### FeCoNi2 (R3m): finding the pressure that gives a target lattice parameter c

This study searches for the pressure that brings the lattice parameter c of FeCoNi2 (R3m) to 19.443 Å, to within 0.010 Å, using EAM calculations in LAMMPS 22 Jul 2025. Only the settings 0, 1.5, 3 and 6 GPa were available for the runs.

A first calculation at 0 GPa returns 19.578 Å.

At this point the result is too high. It is known that pressure usually shortens the lattice parameters. This points the search toward 1.5 GPa, where the value is 19.507 Å.

A straight line through the last two runs reaches the target at about 2.9 GPa. The nearest available setting is 3 GPa, which gives 19.439 Å.

This meets the target of 19.443 Å within the tolerance, so the search stops after three runs.